I wanted to find the strain along [010] under uniaxial stress at which ZnCd4SeS4 (Cm) has a transverse strain of -0.334 %, give or take 0.060 %, and used Stillinger-Weber in LAMMPS to get there. My runs are limited to -2.4, -1.2, +1.2 and +2.4 %, with nothing in between.

My first run was at -2.4 %, which gives 0.593 %. The current value is too high. I went to +1.2 % because a crystal that is stretched in one direction usually shrinks across it, and that run returned -0.305 %. This is close enough to -0.334 %, so no further runs were needed.